**Finding the biaxial strain in the (11-20) plane that gives CrW4 (R-3m) its target volume per atom**

We want the biaxial strain in the (11-20) plane at which the volume per atom of CrW4 (R-3m) comes to 14.643 Å³, give or take 0.030 Å³. Calculations with PBEsol in VASP 6.6.1 should tell us. The settings available for runs are -3, -2, -1 and 0 %, and only those.

First up is 0 %, giving 14.920 Å³.

So far the result is too high. We know that stretching a crystal usually gives it more volume, so that points to -1 % as the next setting. It gives 14.752 Å³.

From the last two runs, a linear estimate lands at about -1.6 %. The closest setting we can use is -2 %. Result: 14.578 Å³.

No setting hits the target. The target of 14.643 Å³ falls between the results for -2 % and -1 %, but neither lands within the tolerance. The closest is -2 %, at 14.578 Å³. A straight line between the two puts the target at roughly -1.6 %.